The aim is to find the strain along [111] under uniaxial stress that brings the density of GaP (zinc blende) to 4.19 g/cm³, within 0.01 g/cm³. We answer this with PBEsol in Quantum ESPRESSO. The available settings are limited to -2, -1, 0, +1 and +2 %.

Our starting point is +2 %, with a result of 4.11 g/cm³.
So far the result is too low. From physics, stretching a crystal usually lowers its density. This points to 0 %, and the run gives 4.16 g/cm³.
The last two runs define a straight line that meets the target at about -1.2 %. We therefore calculate at -1 %, the nearest option, which gives 4.19 g/cm³.
This lies within the tolerance of the target, and the search ends here.